### Which of the crystals that contain sulfur has the wanted effective electron mass

Search among 15 crystals that contain sulfur for one with an effective electron mass of 1.231 mₑ, with a tolerance of 0.020 mₑ. The effective electron mass of each candidate is calculated in turn, with HSE06 in the unnamed code. Previous calculations give these band gaps for the candidates.

| candidate | structure | band gap (eV) |
|---|---|---|
| AlTlCu2SeS3 | P1 | 1.18 |
| HfZnCu2S4 | I-42m | 2.39 |
| Hg3PbS4 | P-43m | 1.19 |
| CuCSN | R3m | 3.53 |
| CdCu2SnSe2S2 | Fmm2 | 0.93 |
| InAuS2 | I-42d | 0.38 |
| Cu4SeC4S3N4 | R3m | 3.40 |
| ScGa2InS6 | Imm2 | 1.10 |
| SrMnSO6 | P312 | 3.76 |
| AlInCu2SeS3 | P1 | 1.93 |
| GaAg2BSeS3 | P1 | 2.55 |
| AlAgS2 | P3m1 | 2.84 |
| Cu2HgSiS4 | I-42m | 1.65 |
| MgZnS2 | P3m1 | 3.62 |
| In2Cu2Te3S | C2 | 1.02 |

Earlier results for crystals that contain sulfur show that those with a larger band gap mostly have a larger effective electron mass. This guides the choice among the candidates. The search starts with InAuS2, whose effective electron mass comes out at 0.066 mₑ. The result lies below the target, so the search moves to a larger band gap. SrMnSO6, at 3.76 eV, gives 1.231 mₑ. Close enough to 1.231 mₑ. This crystal is the one, found after two runs.